### Finding the share of Y replaced by In at which Y2O3 (P2_1/m) reaches a set volume per atom

The task is to find the share of Y replaced by In at which Y2O3 (P2_1/m) has a volume per atom of 12.17 Å³, to within 0.08 Å³. I use r2SCAN in VASP for the runs. The workflow only runs at a fixed set of settings, so I can choose among 0, 12.5, 50, 75 and 100 % and no other values.

At 0 %, the first calculation yields 13.71 Å³. Because the first run, at the end of the range, gave a value that was too high, I could only move in one direction. I chose 12.5 % and obtained 13.59 Å³. Still short of the target, I go further in the same direction, to 50 %, which gives 12.98 Å³. Drawing a straight line through the last two points, I expect the target at about 100 %. The run at 100 %, the nearest setting, gives 12.18 Å³. The value is within the tolerance, which completes the search in four runs.